The question is which share of O replaced by Se brings the volume per atom of MgO (rock salt) to 20.49 Å³, within 0.50 Å³. Runs with PBEsol in VASP are used to find it. Runs could be carried out at 0, 25, 75 and 100 % and at no other setting.

At 75 %, the result is 17.96 Å³. The first value falls below the target. A second run at 100 % is needed to find the direction, and it gives 20.21 Å³. At 100 %, the value 20.21 Å³ lies within the tolerance. The search ends after two runs.